We have 12 crystals that contain silicon. We want one whose minimum direct gap is 1.4 eV, give or take 0.1 eV. Candidates are calculated one by one with AM05 in VASP 6.6.1. Before these calculations, each crystal structure had been relaxed with PBEsol. The mean atomic mass is already known for every candidate. It is listed below.

| candidate | structure | mean atomic mass (u) |
|---|---|---|
| HfSiGeSnO8 | Pmmm | 44 |
| TiSiC2 | P6_3mc | 25 |
| Si7Ge9 | Pm | 53 |
| Si3Ge3N8 | Pm | 30 |
| HfSi2GeO8 | Imm2 | 36 |
| HfSiC2 | P3m1 | 58 |
| SnSiO4 | I4_1md | 35 |
| Si4Sn | C2 | 46 |
| Si4Ge | C2 | 37 |
| SiGeO4 | I4_1md | 27 |
| SiO2 | C222_1 | 20 |
| SiGe | P6_3/mmc | 50 |

Earlier work on crystals that contain silicon helps here. In those crystals, the minimum direct gap mostly falls as the mean atomic mass rises. So we pick candidates accordingly.

1. We begin with Si3Ge3N8. It gives 3.3 eV.
2. That is too high. So we pick a crystal with a higher mean atomic mass: Si4Sn, whose mean atomic mass is 46 u. It gives 1.0 eV.
3. The last two results, joined by a straight line, point to a mean atomic mass of roughly 43 u. Next: HfSiGeSnO8 (44 u), result 1.4 eV.

That matches 1.4 eV. The search ends after three runs.